The search seeks, among 13 crystals of space group Cm, one with a band gap of 1.2 eV to within 0.1 eV, calculating each candidate in turn with rev-vdW-DF2 in VASP 6.6.1. Structural relaxation preceded the calculations and was done with PBE.

The table lists the known mean atomic mass of every candidate.

| candidate | mean atomic mass (u) |
|---|---|
| Y2Sc3AlN6 | 35.31 |
| W2MoSi3Ge3 | 85.09 |
| Y2Sc3InN6 | 42.63 |
| Al4GaBAs6 | 53.17 |
| Al5GaN6 | 24.06 |
| Cs4SnPbSe6 | 110.95 |
| InAlN2 | 42.45 |
| YAl2In2N5 | 44.25 |
| Y2Sc3GaN6 | 38.87 |
| SiGe11 | 68.92 |
| Sn5SbAs6 | 97.07 |
| Bi2SbAs3 | 127.41 |
| Si4Ge | 36.99 |

Candidates are selected according to a trend among crystals of space group Cm: earlier results show that a higher mean atomic mass mostly goes with a smaller band gap.

The first calculation, of Cs4SnPbSe6, yields 1.0 eV. Too low, so the search turns to a lower mean atomic mass, choosing Sn5SbAs6 (97.07 u), which gives 0.0 eV. With Sn5SbAs6 the result moved away from the target, so mean atomic mass is an imperfect guide. To raise the result, Al4GaBAs6, with a lower mean atomic mass of 53.17 u, is calculated next: 0.2 eV. Since the value is too low, Al5GaN6 follows, with its lower mean atomic mass of 24.06 u. The result is 3.6 eV. A straight line through the last two results puts the target at a mean atomic mass of about 44.61 u. Of those left, YAl2In2N5 comes nearest (44.25 u) and gives 1.2 eV. The search ends here, as this crystal fulfils the requirement.